## Finding the biaxial strain in the (010) plane at which HfWO5 (Pmn2_1) reaches a given mean nearest-neighbour distance

Calculations with PBEsol in VASP are used to find the biaxial strain in the (010) plane that brings the mean nearest-neighbour distance of HfWO5 (Pmn2_1) to 1.8873 Å, within 0.0007 Å. Calculations are available only at the following settings: -1, -0.5, 0, +0.5 and +1 %.

At −1 %, the first run yields 1.8861 Å. It is known that stretching a crystal usually moves its atoms apart. As the value is too low, the search moves to 0 % and obtains 1.8926 Å. With the target between the values at −1 % and 0 %, the search moves to −0.5 %, which gives 1.8894 Å. The target of 1.8873 Å falls between the results for −1 % and −0.5 %, which are neighbours among the available settings. Neither result is within the tolerance, so the search ends without a match. The nearest value, 1.8861 Å, comes from −1 %, and linear interpolation places the target at about −0.82 %.